We searched 11 crystals that contain oxygen for one with a band gap of 0.987 eV (within 0.080 eV). Candidates were calculated one after another with r2SCAN in VASP. All calculations started from structures that had been relaxed with rVV10.

Each candidate's mean atomic mass was available before the search:

<table>
<tr><th>candidate</th><th>structure</th><th>mean atomic mass (u)</th></tr>
<tr><td>GeSn3O4</td><td>Cm</td><td>61.6</td></tr>
<tr><td>CdAg2SnO4</td><td>P4mm</td><td>63.9</td></tr>
<tr><td>ZnWO4</td><td>P2/c</td><td>52.2</td></tr>
<tr><td>PbO</td><td>P4/nmm</td><td>111.6</td></tr>
<tr><td>WO2</td><td>P6_3/mmc</td><td>71.9</td></tr>
<tr><td>WMoO6</td><td>Pm</td><td>47.0</td></tr>
<tr><td>CdCu2SnO4</td><td>P4mm</td><td>52.8</td></tr>
<tr><td>MgSn3O4</td><td>Amm2</td><td>55.6</td></tr>
<tr><td>GeSnO4</td><td>P-3m1</td><td>42.6</td></tr>
<tr><td>CdAu2SnO4</td><td>P4mm</td><td>86.1</td></tr>
<tr><td>CdSnO2</td><td>P4mm</td><td>65.8</td></tr>
</table>

For crystals that contain oxygen, earlier results indicated that the band gap is mostly smaller where the mean atomic mass is higher. The choice was guided by this.

A first calculation for WMoO6 gave 1.704 eV.

Too high. The next candidate, GeSn3O4, had a higher mean atomic mass of 61.6 u and came out at 1.702 eV.

This was too high, so a crystal with a higher mean atomic mass came next: WO2, whose mean atomic mass is 71.9 u. It gave 1.019 eV.

So this was the crystal in question, found after three runs.